Which pressure brings the volume per atom of In2CoCu (P-6m2) to 15.46 Å³, within 0.07 Å³? The answer is sought with PBEsol in VASP 6.6.1. Calculations are available only at the following settings: 0, 3, 6, 9 and 12 GPa.

At 0 GPa, the result is 16.33 Å³. The value so far is too high. Since pressure lowers the volume per atom, the next run moves to 6 GPa, which gives 15.47 Å³. The search is complete, since the result now meets the target of 15.46 Å³ within the tolerance. It used two runs.